For GaSb (zinc blende), a uniaxial stress of -1.2 GPa is targeted, with a tolerance of 0.1 GPa. The strain along [110] under uniaxial stress is varied, and each setting is calculated with PET-MAD-S 1.6 in UPET. The search is restricted to -1.5, -0.75, +0.75 and +1.5 %, since runs are possible at these settings alone.

The initial setting is -0.75 %. It gives -0.6 GPa. It is known that more stretching needs more tensile stress. With the current value too high, this fixes the side on which the next setting lies. The run at -1.5 % gave -1.2 GPa. With -1.2 GPa at -1.5 %, the target is reached. This took two runs.